This section searches 13 crystals of two elements for a minimum direct gap of 3.2 eV ± 0.1 eV. Calculations use PBE+D3 in Quantum ESPRESSO, one candidate at a time. Before the property calculations, each structure was relaxed with PBE+D3(BJ).

The following table lists the known mean atomic mass of each candidate.

```json
[
  {"candidate": "SiS2", "structure": "P2_1/c", "mean atomic mass (u)": 31},
  {"candidate": "CdCl2", "structure": "P-4m2", "mean atomic mass (u)": 61},
  {"candidate": "SeO2", "structure": "Pmc2_1", "mean atomic mass (u)": 37},
  {"candidate": "InS", "structure": "C2/m", "mean atomic mass (u)": 73},
  {"candidate": "TeO2", "structure": "Pmc2_1", "mean atomic mass (u)": 53},
  {"candidate": "CdCl2", "structure": "R-3m", "mean atomic mass (u)": 61},
  {"candidate": "Sb2S3", "structure": "C2/m", "mean atomic mass (u)": 68},
  {"candidate": "CdCl2", "structure": "fluorite", "mean atomic mass (u)": 61},
  {"candidate": "InSe", "structure": "R3m", "mean atomic mass (u)": 97},
  {"candidate": "GaS", "structure": "R-3m", "mean atomic mass (u)": 51},
  {"candidate": "SbBr3", "structure": "C2/m", "mean atomic mass (u)": 90},
  {"candidate": "CdI2", "structure": "R-3m", "mean atomic mass (u)": 122},
  {"candidate": "AuBr", "structure": "I4_1/amd", "mean atomic mass (u)": 138}
]
```

In earlier results for crystals of two elements, mean atomic mass and minimum direct gap mostly move in opposite directions: a higher mean atomic mass means a smaller minimum direct gap. This informs which candidate is tried.

For CdCl2 (P-4m2), the first candidate, the calculation gives 3.0 eV.

This is too low, so a crystal with a lower mean atomic mass is next: TeO2, with 53 u. It gives 3.1 eV.

Search complete: this crystal meets 3.2 eV.